# The mean nearest-neighbour distance of ReWS4 (single layer) as a function of the strain along the line at right angles to a shortest lattice vector under uniaxial stress

At which strain along the line at right angles to a shortest lattice vector under uniaxial stress does the mean nearest-neighbour distance of ReWS4 (single layer) come to 2.4014 Å, within 0.0005 Å? This question is answered here with SevenNet-0 calculations in SevenNet. Only the settings -2, -1, 0, +1 and +2 % were available for the runs.

At 0 %, the first calculation gives 2.3965 Å. It is known that stretching a crystal usually moves its atoms apart. As the current value was too low, this pointed towards +1 %, and that run returned 2.3990 Å.

From a linear estimate based on the last two runs, the target should be reached at about +2.0 %. Running at the nearest available setting, +2 %, gives 2.4013 Å. As this falls within the allowed deviation from 2.4014 Å, the search stopped here, having taken three runs in total.

For reference, every run from this search is collected in the following table, in the order they were made.

```
strain (%)  mean nearest-neighbour distance (Å)
0                                        2.3965
1                                        2.3990
2                                        2.4013
```